## Mean nearest-neighbour distance among crystals of space group P3m1

The search looked for a mean nearest-neighbour distance of 2.39 Å, within 0.02 Å, among 11 crystals of space group P3m1. Each candidate was calculated in turn in GPAW at the PBEsol level.

Each candidate's mean atomic mass had been known before the search and is given here.

| candidate | mean atomic mass (u) |
|---|---|
| GaB3Sb2As2 | 61.9 |
| ZrSi7Ge4C4 | 39.1 |
| ZnCd2HgS4 | 77.4 |
| Mg2Zn4Se3S3 | 53.6 |
| Mg2ZnAs2 | 52.8 |
| Zn2Ga5Ge | 69.0 |
| CuAgB2H8 | 16.8 |
| TiNb3Al2C2 | 50.6 |
| MgAl2GeC | 32.6 |
| ScInO3 | 41.6 |
| SrZn2SbAs | 83.0 |

For crystals of space group P3m1, earlier results indicated that the mean nearest-neighbour distance was mostly larger where the mean atomic mass was higher. This rule guided the search.

First, SrZn2SbAs was taken, giving a mean nearest-neighbour distance of 2.70 Å.

Since the value exceeded the target, the next candidate was Zn2Ga5Ge, with a lower mean atomic mass of 69.0 u. Its result was 2.55 Å.

Taking a linear estimate through the two latest results, the target corresponded to a mean atomic mass of about 54.1 u. Mg2Zn4Se3S3 came nearest with 53.6 u and gave 2.39 Å.

As this crystal met the target of 2.39 Å, it was taken as the result of the search.